### Finding the biaxial strain in the (010) plane that gives HfZn2SnO6 (P2_1/c) the wanted band gap

For HfZn2SnO6 (P2_1/c), I searched for the biaxial strain in the (010) plane that gives a band gap of 2.139 eV, within 0.040 eV. The runs used PBE in CP2K 2026.2. I took structures that had already been relaxed with PBEsol. Any run would have to use one of -3, -1.5, 0, +1.5 and +3 %.

At 0 %, the first result is 2.472 eV. The value is above the target. With a single run the direction is unclear, so I tried +3 %. That gives 2.048 eV. The results at 0 % and +3 % bracket the target. The next run was at +1.5 %, in between, and gives 2.267 eV. I ran out of settings to try. The target of 2.139 eV is bracketed by +1.5 % and +3 %, which sit next to each other. Neither result is close enough. The best available is +3 %, at 2.048 eV. Drawing a straight line between the two results, the target would fall at about +2.4 %.